This search finds the share of Rb replaced by Cs that gives Rb2Se3 (Cmc2_1) a volume per atom of 36.0 Å³, within 0.2 Å³. Each run is a PBEsol calculation in VASP 6.6.1. Only the settings 0, 25, 50, 75 and 100 % can be computed.

Starting at 0 %, the value is 32.2 Å³. Starting from an end of the range gave a value that was too low. All remaining settings lie on one side, and 25 % is next. The result is 33.1 Å³. Still short of the target after a step in the right direction. Going on to 50 % gives 34.3 Å³. A straight line through the last two runs reaches the target at about 85 %. The nearest available setting, 75 %, gives 35.2 Å³. A straight line through the two latest results meets the target near 97 %, so the next run uses 100 % and gives 36.0 Å³. The value falls within the tolerance, and no further runs are needed.

The table gives every run from this text, in order of execution.

```
share replaced (%)  volume per atom (Å³)
0                                   32.2
25                                  33.1
50                                  34.3
75                                  35.2
100                                 36.0
```